This brief searches 8 single layers for one whose ionisation energy is 5.65 eV, to within 0.10 eV. Each candidate is calculated in turn with HSE06@PBE, using GPAW 26.7.0. All geometries had been relaxed with PBEsol prior to the calculations reported here. The band gap of each candidate is known from earlier calculations and is listed below.

```
candidate	band gap (eV)
Zr2Hf2Se3S5	1.6
GaBiS3	2.5
In4Br3Cl	2.8
ZrBrN	2.9
ZrTe2	0.9
LuYCl6	6.8
CdBiSe2Cl	1.5
GaClO	2.4
```

Earlier results for single layers show that those with a larger band gap mostly have a higher ionisation energy. This guides the choice of candidates. The first candidate is CdBiSe2Cl, and its ionisation energy comes out as 6.16 eV. To bring the value down, the search moves to a smaller band gap. With 0.9 eV, ZrTe2 is chosen, and it gives 5.71 eV. That matches the target of 5.65 eV, so this is the crystal that was sought.